We seek the biaxial strain in the (001) plane at which Ni3PtSiGe3 (Pm) has a density of 9.272 g/cm³, to within 0.010 g/cm³. The density is calculated with MACE-MPA-0 using MACE 0.3.16. Consider only -3, -2, -1 and 0 %, since runs at any other setting are not possible here.

The run at 0 % returns 9.072 g/cm³.

The current result is too low. It is known that stretching a crystal usually lowers its density. The search therefore moves to -2 %, which gives 9.213 g/cm³.

A straight line through the last two runs reaches the target at about -2.8 %. The nearest available setting is -3 %, which gives 9.275 g/cm³.

Since this agrees with the target 9.272 g/cm³ within the tolerance, the search stops here.